### Among crystals that contain cadmium, a crystal with the wanted longitudinal speed of sound

Out of 10 crystals that contain cadmium, we want the one with a longitudinal speed of sound of 3.3 km/s within 0.1 km/s. The longitudinal speed of sound comes from PET-OMAD-S calculations in UPET, done candidate by candidate. Before starting, it helps to have the mean nearest-neighbour distance of each candidate at hand. These values come from earlier calculations:

```
candidate   structure  mean nearest-neighbour distance (Å)
Cd6Te3Se2S       P3m1                                2.664
ZnCd2Te3           Pm                                2.707
ScCd        CsCl type                                3.017
CdBi2S4         I-42d                                2.600
ZnCd2S3          P3m1                                2.420
CdNi3C          Pm-3m                                2.061
Zn2CdS3          P3m1                                2.348
CdHgS2          P-4m2                                2.528
TiCdBi2           R3m                                2.850
CdSnP2          I-42d                                2.527
```

Earlier results for crystals that contain cadmium show that those with a larger mean nearest-neighbour distance mostly have a lower longitudinal speed of sound. We use this to guide the choice among the candidates. The first candidate is CdSnP2. Its longitudinal speed of sound comes out as 4.6 km/s. Too high. The next candidate is TiCdBi2, with a larger mean nearest-neighbour distance of 2.850 Å, and it gives 2.5 km/s. A straight line through the last two results puts the target at a mean nearest-neighbour distance of about 2.727 Å. Of the candidates left, ZnCd2Te3 comes nearest (2.707 Å), and it gives 3.3 km/s. That is within the tolerance, so this is the crystal we were looking for.